## Which biaxial strain in its plane gives the wanted minimum direct gap for WS2 (single layer)

I want the biaxial strain in its plane at which the minimum direct gap of WS2 (single layer) reaches 1.905 eV, within 0.020 eV. I calculate it with PBE in FLEUR MaX-R8.1. Before computing the values, I relaxed the structures with r2SCAN. I have no settings other than -0.8, 0, +0.8 and +1.6 % to work with.

Starting point +1.6 %. Result: 1.601 eV. Since the first run sat at an extreme setting and gave too low a value, only one direction is left to search. The next run used +0.8 %. It gave 1.697 eV. From a straight line through the last two runs: about -0.93 %. Next run at -0.8 %, the closest I can use. Result: 1.911 eV. This is close enough to 1.905 eV. The search ends after three runs.